The task: find the biaxial strain in the (10-10) plane at which the volume per atom of AlIn3O6 (R3) comes to 11.405 Å³, within 0.030 Å³. The runs use LDA in VASP 6.6.1. For this search, the available settings are -2, -1, 0, +1 and +2 %. Values in between cannot be calculated.

At 0 %, the first run gives 11.267 Å³. We know that stretching a crystal usually gives it more volume. The current value is too low. This points to +2 % as the next setting. The result is 11.530 Å³. The linear estimate from the last two runs is +1.0 %. Nearest to that is +1 %, which gives 11.398 Å³. Close enough. The target of 11.405 Å³ is reached, and the search ends after three runs.